The task is to find which of 10 crystals that contain zirconium has a band gap of 3.678 eV, give or take 0.100 eV. Each candidate is calculated in turn with revPBE, using GPAW. These calculations start from structures that had already been relaxed, using PBEsol rather than the method applied here. To guide the choice, the table below gives the mean atomic mass of each candidate, which is known in advance.

| candidate | structure | mean atomic mass (u) |
|---|---|---|
| ZrHfC2 | Imma | 73 |
| BaSrZr2S6 | P-6m2 | 60 |
| BaZrHfSnO6 | Fmm2 | 62 |
| Ba4ZrTiSn2O12 | I4/mmm | 56 |
| ZrO2 | I4_1/amd | 41 |
| CaZrAl2O6 | P4/mmm | 28 |
| PbZrO3 | Amm2 | 69 |
| ZrMnIn2Te4 | I-42m | 111 |
| ZrGeSnC | Pmm2 | 74 |
| Zr3Au | Pm-3n | 118 |

In earlier results for crystals that contain zirconium, the mean atomic mass and the band gap have mostly moved in opposite directions, so that a higher mean atomic mass meant a smaller band gap. The search follows this trend.

First in line is ZrHfC2, with a result of 0.000 eV.

Too low, so we move to a lower mean atomic mass. The choice is ZrO2, whose mean atomic mass is 41 u, and its result is 3.740 eV.

With 3.740 eV, ZrO2 meets the target of 3.678 eV. The search took two runs.